The target here is a mean nearest-neighbour distance of 2.2318 Å for ZrHf2Nb2N5 (R-3m), accepted within 0.0010 Å. Runs at different values of the biaxial strain in the (0001) plane are calculated with MACE-MPA-0 in MACE until one meets it. Calculations are possible at -2, -1, 0, +1 and +2 %. Settings in between these values are not covered.

The search starts at 0 %, where the result is 2.2366 Å.

The next setting follows from the fact that stretching a crystal usually moves its atoms apart. Since the value so far is too high, the run is made at -1 %, and the result is 2.2323 Å.

This result is within the tolerance, so the search ends here.